The following runs, performed with PBEsol+D3(BJ) in GPAW, seek the thickness of a film with (0001) faces that brings the band gap of SiO2 (P3_221) to 3.610 eV, with a tolerance of 0.010 eV. Relaxation of the crystal structures had been carried out beforehand with PBE. Calculations are available only at the following settings: 5.5, 7.4, 9.2 and 11 Å.

Starting at 11 Å, the value obtained is 3.656 eV. At the extreme setting used first, the value was too high. This leaves only the settings on one side to be tried. The run at 7.4 Å gives 3.528 eV. The target thus lies between the results at 7.4 Å and 11 Å, so the next run is made at 9.2 Å, between the two. It gives 3.611 eV. This lies within the tolerance around the target of 3.610 eV, and the search ends after three runs.

For reference, all runs are summarised below in chronological order.

```
thickness (Å),band gap (eV)
11,3.656
7.4,3.528
9.2,3.611
```